## Choosing the biaxial strain in the (001) plane that gives HfGeO4 (I4_1/a) a target mean nearest-neighbour distance

At which biaxial strain in the (001) plane does HfGeO4 (I4_1/a) reach a mean nearest-neighbour distance of 1.8612 Å, within 0.0020 Å? This is answered with PBEsol calculations in the unnamed code. Only the settings -1.2, 0, +1.2 and +2.4 % are available for calculation.

A first calculation at 0 % gives 1.8380 Å.

The last result was too low. The relevant physical fact is that stretching a crystal usually moves its atoms apart. Accordingly, +2.4 % was chosen next. This run gave 1.8610 Å.

This result matches the target of 1.8612 Å within the tolerance. The search ends here, after two runs.